For Ru2BiAsO6 (R3), we need the pressure at which its lattice parameter a comes to 5.62 Å within 0.01 Å. We find it with rev-vdW-DF2 runs in CP2K 2026.2. Any run has to use one of 0, 3, 6 and 12 GPa.

We start at 0 GPa and obtain 5.70 Å.

So far the result is too high. Given that pressure usually shortens the lattice parameters, 3 GPa is the natural next step, and it gives 5.67 Å.

Next, a linear estimate: about 8.0 GPa. The nearest available setting is 6 GPa, and it gives 5.65 Å.

From a straight line through the two latest results, the target should lie near 10.5 GPa. The closest setting, 12 GPa, gives 5.62 Å.

Since this falls within the tolerance, no further run is needed.

The runs described above are listed below in the order they were made.

| pressure (GPa) | a (Å) |
|---|---|
| 0 | 5.70 |
| 3 | 5.67 |
| 6 | 5.65 |
| 12 | 5.62 |